The task is to find, among 14 crystals that contain oxygen, a crystal whose density is 8.13 g/cm³, within 0.10 g/cm³. Each candidate is calculated in turn with PBEsol as implemented in the unnamed code. Each candidate's mean atomic mass is available beforehand and is shown below.

```
candidate   structure  mean atomic mass (u)
YBiO4            C2/c                  60.3
Y4O             Pm-3m                  74.3
Rb2KNb3O9        P3m1                  42.2
CdBi2O6        Pmn2_1                  69.6
CsRbOs4O12      I-4m2                  65.1
Sr2AgSbO6        I4/m                  50.1
VO2            rutile                  27.6
Ba2TiTaO6       Fm-3m                  59.9
LuAl3O6            R3                  35.2
GeO2           rutile                  34.9
Al2PbO4          Ama2                  46.5
LuScNb2O8       I-4m2                  44.5
PbTiO3            R3m                  60.6
CdSnO3            R-3                  55.8
```

Earlier results for crystals that contain oxygen show a tendency for the density to be higher when the mean atomic mass is higher. This is used to guide the selection.

The first candidate is CdSnO3, with a density of 7.14 g/cm³.

The result lies below the target. Moving to a higher mean atomic mass, we calculate CdBi2O6 (mean atomic mass 69.6 u) and find 8.13 g/cm³.

This crystal is therefore the one that was sought, and the search ends after two runs.